# Search for a given mean nearest-neighbour distance among crystals of space group P-6m2

This entry seeks, among 10 crystals of space group P-6m2, one with a mean nearest-neighbour distance of 2.8392 Å, within 0.0300 Å. The mean nearest-neighbour distance is calculated for one candidate at a time with r2SCAN in VASP 6.6.1.

Below, the candidates appear with their mean atomic mass, which is known in advance.

\begin{tabular}{lr}
\hline
candidate & mean atomic mass (u) \\
\hline
TaWN2 & 98.20 \\
Ta2NbN3 & 82.80 \\
Sc2InP3 & 49.61 \\
PdRu & 103.75 \\
Ag3Pd & 107.51 \\
CaHgGeSb2 & 111.36 \\
SrCaPt2O6 & 61.39 \\
Zr4SeC2S & 62.49 \\
RbHgCO3F & 52.15 \\
SrAg4CS & 80.45 \\
\hline
\end{tabular}

Earlier results for crystals of space group P-6m2 show that those with a higher mean atomic mass mostly have a larger mean nearest-neighbour distance. This guides the choice among the candidates. A first calculation, for PdRu, yields 2.6639 Å. Since the result falls short of the target, CaHgGeSb2 follows, its mean atomic mass being higher at 111.36 u. The result is 2.8235 Å. The search ends here, since this crystal meets the target of 2.8392 Å.